Among 12 films that contain indium, we look for one with an ionisation energy of 5.04 eV, within 0.06 eV. The ionisation energy is calculated for one candidate at a time with PBE+D3 in SIESTA 5.4.2. Before these calculations, each structure was relaxed with another method, PBEsol. Earlier calculations already provide the band gap of each candidate, as listed below.

```
candidate        crystal structure    film  band gap (eV)
Al2In3As5(100)                Imm2   8.4 Å            1.2
InAlN2(11-20)                 P3m1   9.9 Å            1.1
AlInCdO4(11-20)                R3m   6.6 Å            1.4
In5Sb2P3(100)                I-4m2   4.3 Å            1.1
Al2GaInSb4(010)                 Cm   8.8 Å            0.7
Al2Ga2InP5(100)               Imm2   7.8 Å            1.1
In5BiSb4(11-20)                R3m   9.3 Å            0.8
GaIn2As3(11-20)               P3m1   8.4 Å            1.1
AlGaInN3(001)                 P2_1   9.8 Å            1.7
AlInO3(10-10)             P6_3/mmc  11.3 Å            1.3
AlIn2SbAs2(010)               Imm2   8.6 Å            0.8
GaIn3P4(11-20)                 R3m  10.2 Å            1.1
```

The choice of candidates is guided by what earlier results show for films that contain indium: a larger band gap usually comes with a higher ionisation energy.

The first candidate is AlInCdO4(11-20), whose ionisation energy comes out at 6.02 eV. The result is above the target. Turning to a crystal with a smaller band gap, we pick In5BiSb4(11-20) (0.8 eV) and get 4.32 eV. Since the value falls short, the search moves to Al2In3As5(100), whose band gap of 1.2 eV is larger. It gives 5.06 eV. With this, the target of 5.04 eV is met within the tolerance, and the search among the crystals is over.